## Selecting from crystals that contain germanium by bulk modulus

This search goes through 9 crystals that contain germanium to find a bulk modulus of 122.64 GPa, within 5.00 GPa. One candidate is calculated at a time, using PET-OMAD-S in UPET 0.3.1. The formation energy of each candidate is known from earlier calculations:

\begin{tabular}{lr}
\hline
candidate & formation energy (eV/atom) \\
\hline
Ge4Te3Se (R3m) & -0.13 \\
Mg2SiGeN4 (P2\_1) & -1.00 \\
Zr2TaGe2 (P4/mbm) & -0.79 \\
GeTe (rock salt) & -0.10 \\
GeSn2Pb5 (Pmm2) & 0.21 \\
Si4Ge2C (Cm) & 0.17 \\
CaLaCu4Ge4 (C2/m) & -0.50 \\
Pd3Pt5Si4Ge4 (Cm) & -0.62 \\
W4Si7Ge (Imm2) & -0.38 \\
\hline
\end{tabular}

The search relies on a trend seen in earlier results for crystals that contain germanium. Those with a higher formation energy mostly have a lower bulk modulus.

The search starts with Ge4Te3Se, which gives 40.22 GPa.

Since the value is too low, Pd3Pt5Si4Ge4 is chosen next for its lower formation energy, -0.62 eV/atom. It gives 162.69 GPa.

A straight line through the last two results puts the target at a formation energy of about -0.46 eV/atom. Of the remaining candidates, CaLaCu4Ge4 comes nearest, with -0.50 eV/atom, and gives 87.73 GPa.

Given the rule of the search and the results of three runs, the wanted formation energy should be between -0.62 eV/atom and -0.50 eV/atom. No candidate that has not yet been tried has a value in that span, so the search ends without a match. The best result was 87.73 GPa, for CaLaCu4Ge4.